Finding the biaxial strain in the (0001) plane that gives K3P (P6_3/mmc) a chosen minimum direct gap

At which biaxial strain in the (0001) plane does the minimum direct gap of K3P (P6_3/mmc) come to 0.656 eV, within 0.010 eV? I answered this with calculations using r2SCAN in GPAW. Only 0, +1.2, +2.4 and +3.6 % can be used as settings.

Starting at 0 %, I obtain 0.733 eV. First run: an extreme setting, and the value is too high. There is nothing further out in that direction, so the search moves the other way. +1.2 % gives 0.679 eV. Since the last step did not go far enough, I moved on to +2.4 % and obtained 0.625 eV. No available setting meets the tolerance. The target of 0.656 eV lies between the results for +1.2 % and +2.4 %, which are neighbouring settings, but neither is close enough. The closer of the two is +1.2 %, with 0.679 eV. A straight line between the two results reaches the target at about +1.7 %.